The question addressed here is at which biaxial strain in its plane the band gap of Sn3Se5S (single layer) comes to 0.78 eV within 0.01 eV. Calculations with LDA in SIESTA provide the answer. Before these calculations, the structures had been relaxed using PBE. Runs can be carried out at -1, 0, +1 and +2 %, and at no other setting.

The search begins at 0 %, where the result is 0.81 eV.

To learn which way to move from a value above the target, a second calculation is carried out at −1 %. It gives 0.78 eV. This is within the tolerance, and the search ends after two runs.